A crystal with an elastic constant C44 of 72.4 GPa (tolerance 5.0 GPa) is sought among 14 crystals of space group I-4m2. Each candidate is calculated in turn, using MACE-MPA-0 in MACE 0.3.16.

The table below lists the mean nearest-neighbour distance for each candidate, as obtained in earlier calculations.

```
candidate	mean nearest-neighbour distance (Å)
NbGaO4	1.997
Mg2Cu3O5	1.975
HfNbGe2O8	1.826
NiPtSi	2.396
GeSnO4	1.948
MnFeB2	1.938
Si2C	1.987
Ga2BSbAs2	2.355
Ge5Sn2Pb3	2.704
Zn3Te2S	2.552
NaLiLu2O4	2.238
BaCoPtAs2	2.652
SrTaNiAs2	2.691
YSc2InN4	2.260
```

Among crystals of space group I-4m2, earlier results indicate that a larger mean nearest-neighbour distance mostly goes with a lower elastic constant C44. The choice of candidates was guided by this.

The search begins with NbGaO4, which gives 41.5 GPa. The value falls short of the target. A smaller mean nearest-neighbour distance is chosen, that of HfNbGe2O8 (1.826 Å), giving 70.5 GPa. HfNbGe2O8 meets the target with 70.5 GPa, after two runs.